At which strain along [111] under uniaxial stress does the mean nearest-neighbour distance of SiC (zinc blende) come to 1.9121 Å, within 0.0005 Å? This is determined with vdW-DF-cx in SIESTA 5.4.2. Runs exist for 0, +1.5, +3 and +4.5 % and for no other setting.

The first run, at 0 %, gives 1.9016 Å. The current value is too low, and stretching a crystal usually moves its atoms apart. Accordingly, +3 % is tried next and yields 1.9090 Å. A straight line through the last two runs reaches the target at about +4.3 %. The nearest available setting, +4.5 %, gives 1.9122 Å. This lies within tolerance, so the search stops after three runs.